We want to find the biaxial strain in the (0001) plane at which CaHfAs2 (R-3m) has a volume per atom of 22.15 Å³, give or take 0.03 Å³. To find it, we run PBEsol in VASP. Runs exist for -1, -0.5, 0, +0.5 and +1 %. Those are the only settings we can pick from.

So first we try 0 %. That gives 22.00 Å³. The value so far is too low. We know that stretching a crystal usually gives it more volume, so the next setting should lie on the side that corrects this. That points to +1 %, which gives 22.25 Å³. If we draw a straight line through the last two runs, it reaches the target at about +0.60 %. The nearest setting we can use is +0.5 %, and that gives 22.13 Å³. Since this is within the tolerance of the target value, there is no need for another run.

Here are all the runs described above, in the order they were made.

| strain (%) | volume per atom (Å³) |
|---|---|
| 0 | 22.00 |
| 1 | 22.25 |
| 0.5 | 22.13 |